At which biaxial strain in its plane does the ionisation energy of FeH2O2 (single layer) come to 1.36 eV, within 0.01 eV? We answer this with r2SCAN+rVV10 runs in VASP. Before these calculations, another method, r2SCAN, relaxes the crystal structures. We can run the calculations only at -0.5, 0, +0.5 and +1 %.

We begin with +0.5 %, which yields 1.31 eV.

Too low so far, and the direction is unclear from a single run. We add a run at -0.5 %: 1.24 eV.

A straight line through the last two runs reaches the target at about +1.21 %. The nearest available setting is +1 %, and it gives 1.36 eV.

That lies close enough to 1.36 eV, and the search ends after three runs.